Our target is a band gap of 1.76 eV, with a tolerance of 0.10 eV. The candidates are 14 crystals of three elements. We compute their band gaps one by one with PW91 in GPAW. The geometries used here come from an earlier relaxation with PBE.

Each candidate's mean atomic mass is given below. These values are known before the search begins.

\begin{tabular}{lrr}
\hline
candidate & structure & mean atomic mass (u) \\
\hline
ZrTiGe2 & Pmn2\_1 & 71 \\
MgSiN2 & I-42d & 20 \\
MgGeO2 & P2\_1/m & 32 \\
Mg3SeS2 & P3m1 & 36 \\
Hf3GeO8 & Cmmm & 61 \\
SiGeSn2 & Pmm2 & 85 \\
GaIn2Te3 & Immm & 114 \\
HfWN & Cmmm & 125 \\
WTeO2 & P4/mmm & 86 \\
LaLuO3 & P3m1 & 72 \\
Ag4SeS & Amm2 & 90 \\
ZnGeN2 & Pna2\_1 & 42 \\
InCuO2 & Pna2\_1 & 53 \\
Al3GaO6 & R3 & 25 \\
\hline
\end{tabular}

Earlier results give us a guide for crystals of three elements. In them, the mean atomic mass and the band gap mostly move in opposite directions. So a higher mean atomic mass points to a smaller band gap.

We start with Mg3SeS2. The calculation gives 2.63 eV.

The last result lies above the target. We pick InCuO2, since its mean atomic mass of 53 u is higher. Its result is 0.48 eV.

A linear estimate from the last two results suggests a mean atomic mass of about 43 u. Among those left, ZnGeN2 is nearest, at 42 u. Its result is 1.71 eV.

That is close enough to 1.76 eV. This crystal is our answer.